Which of 10 crystals that contain calcium has an elastic constant C13 of 155 GPa, within 4 GPa? The elastic constant C13 is calculated with SevenNet-l3i5+D3(BJ) in SevenNet 0.13.0, one candidate at a time. Each candidate's mean nearest-neighbour distance is already known from past calculations. The table gathers them in one place.

| candidate | mean nearest-neighbour distance (Å) |
|---|---|
| CaMg2Bi2 (P-3m1) | 2.976 |
| Ca2TiMnO6 (P4/mmm) | 2.053 |
| CaMg2Sb2 (P-3m1) | 2.909 |
| Ca2TiSiO6 (P4/mmm) | 1.966 |
| Sr2Ca2BiSbO (I4mm) | 2.770 |
| CaPb2I6 (P3m1) | 3.199 |
| CaIn2Te4 (I-4) | 2.866 |
| Ca2I3Br (P3m1) | 3.046 |
| CaMg2As2 (P-3m1) | 2.712 |
| Ca4PdS6 (R-3c) | 2.570 |

The choice of candidates draws on a trend seen in crystals that contain calcium. There, a larger mean nearest-neighbour distance mostly goes with a lower elastic constant C13.

We start with CaMg2As2. The calculation gives 37 GPa.

That is too low, so the next candidate should have a smaller mean nearest-neighbour distance. The choice is Ca2TiSiO6, whose mean nearest-neighbour distance is 1.966 Å. It gives 153 GPa.

That makes this crystal the answer. It took two runs to find it.